### Which of the films that contain hafnium has the wanted density of states near the Fermi level

The target is a density of states near the Fermi level of 0.671 states/eV per atom, within 0.030 states/eV per atom, among 13 films that contain hafnium. Each candidate's density of states near the Fermi level is calculated in turn with PBE in GPAW.

Previous calculations provide the mean nearest-neighbour distance for all candidates, as follows:

\begin{tabular}{lrrr}
\hline
candidate & crystal structure & film & mean nearest-neighbour distance (Å) \\
\hline
Hf2Nb3C5(001) & – & 11 Å, Hf at the surface & 2.21 \\
HfTiRu2(110) & – & 9 Å, Ti at the surface & 2.64 \\
HfTaC2(110) & P4/mmm & 4.6 Å & 2.21 \\
HfC(001) & rock salt & 18.6 Å & 2.29 \\
ZrHfC2(001) & – & 9 Å, Hf at the surface & 2.29 \\
Hf2NiRu(110) & Heusler & 9.1 Å & 2.69 \\
ZrHfTi2Si4(010) & – & 10 Å, Zr at the surface & 2.52 \\
Hf2TiN3(001) & I4/mmm & 20.2 Å & 2.18 \\
Hf2V3B5(110) & – & 8 Å, Hf at the surface & 2.14 \\
Sc3HfPb2(10-10) & – & 9 Å, Hf at the surface & 2.94 \\
YHfCoNi(010) & Pmc2\_1 & 10.3 Å & 2.55 \\
HfPtSi2(010) & Pmc2\_1 & 6.8 Å & 2.52 \\
HfNbCN(110) & P4/mmm & 9.0 Å & 2.17 \\
\hline
\end{tabular}

For films that contain hafnium, earlier results show a higher density of states near the Fermi level mostly in those with a larger mean nearest-neighbour distance. The search follows this.

I started with HfTiRu2(110). Its density of states near the Fermi level comes out as 0.759 states/eV per atom.

Above the target. YHfCoNi(010) has a smaller mean nearest-neighbour distance, 2.55 Å, and gives 0.838 states/eV per atom.

Against the rule of thumb, YHfCoNi(010) moved the value away from the target. The mean nearest-neighbour distance evidently does not decide alone. I continued from there. Since the value is too high, the next choice is HfPtSi2(010), whose mean nearest-neighbour distance is smaller at 2.52 Å. The result is 0.692 states/eV per atom.

This is the crystal in question. The search is finished after three runs.